For MgPbSeS (P-6m2), the biaxial strain in the (0001) plane giving a volume per atom of 22.738 Å³, within 0.040 Å³, was sought. The runs used PBEsol in VASP. Runs were available for -0.8, 0, +0.8 and +1.6 %, and only for these.

At 0 %, the starting point, the result was 22.989 Å³. It is known that stretching a crystal usually gives it more volume. With the value too high, −0.8 % was chosen next and gave 22.733 Å³. The result lay within the tolerance of the target, so no further runs were made.